The question is at which pressure the Grüneisen parameter of Zr (hcp) reaches 0.61, within 0.01. Calculations with PBEsol in Quantum ESPRESSO answer it. Only the settings 0, 1.5, 3 and 4.5 GPa are available for runs.

A first calculation at 0 GPa yields 0.85.

The opening run used the extreme setting at one end. Its value lay above the target. The remaining candidates all lie on one side of it. Of these, 1.5 GPa comes next. It yields 0.77.

A linear estimate from the last two runs puts the target near 4.5 GPa. The run is made at 4.5 GPa, the closest setting. The result is 0.62.

The tolerance is met. The search is complete after three runs.